# Volume per atom of VPt4Ge (P-6m2) as a function of biaxial strain in the (0001) plane

Which biaxial strain in the (0001) plane gives VPt4Ge (P-6m2) a volume per atom of 14.997 Å³, within 0.040 Å³? This is found by calculation, with PBEsol in Quantum ESPRESSO. The available settings are -2.4, -1.2, 0, +1.2 and +2.4 %, and no others.

At 0 %, the first calculation gives 14.808 Å³.
So far the result is too low. It is known that stretching a crystal usually gives it more volume. The search therefore moves to +1.2 %, which gives 15.007 Å³.
The result is within the tolerance. The search is complete after two runs.
An interpolation between the runs gives about +1.14 % for exactly 14.997 Å³.